Our goal here is a band gap of 5.05 eV for Li2O (antifluorite), within 0.10 eV. We vary the share of Li replaced by Na and calculate each setting with PBE0@PBE in GPAW. The geometry comes from another method: we relax each crystal structure with PBEsol before computing anything else. We can only run calculations at 0, 37.5, 62.5, 75 and 100 %, so those are the settings we have to work with.

We begin with 100 %, which gives 4.18 eV.

Starting at an end of the range, we get a value that is too low. That leaves one direction to search in. 62.5 % comes next and gives 4.99 eV.

Close enough: the result sits within the tolerance, so the search ends here.